Aim: among 8 crystals of space group Pna2_1, find one with a formation energy of -0.43 eV/atom, within 0.03 eV/atom. Candidates are calculated one by one with PET-MAD-S 1.6 in UPET.

Each candidate's volume per atom, taken from earlier calculations:

```
candidate  volume per atom (Å³)
MgSiSb2                   30.25
MgSiAs2                   23.58
CdSb2                     35.73
MgSiN2                    10.61
MgSiP2                    21.08
ZnGeN2                    11.35
InAlN2                    12.71
MgGeN2                    11.76
```

Among crystals of space group Pna2_1, those whose volume per atom is larger have mostly shown a higher formation energy in earlier results. The search uses this as a guide.

1. The search starts with MgSiP2, which gives -0.52 eV/atom.
2. The result is too low. Next comes MgSiAs2, whose volume per atom is larger (23.58 Å³). It gives -0.41 eV/atom.

This is the crystal that was wanted, and the search ends.